# On the pressure required for a given density of AlCu2Au (Heusler)

To find the pressure at which AlCu2Au (Heusler) has a density of 10.902 g/cm³ (within 0.020 g/cm³), I ran a series of PBEsol calculations in VASP. Please keep in mind that only 0, 2.5, 5 and 7.5 GPa can be computed. Intermediate settings are not accessible.

At 0 GPa, the calculation gives 10.747 g/cm³.

Because pressure raises the density, and the current value is too low, the appropriate next step is 5 GPa. The run there gives 11.073 g/cm³.

Linearly, the target would be reached at about 2.4 GPa. The nearest setting available is 2.5 GPa, and it yields 10.915 g/cm³.

With the result inside the tolerance, the search stops at this point.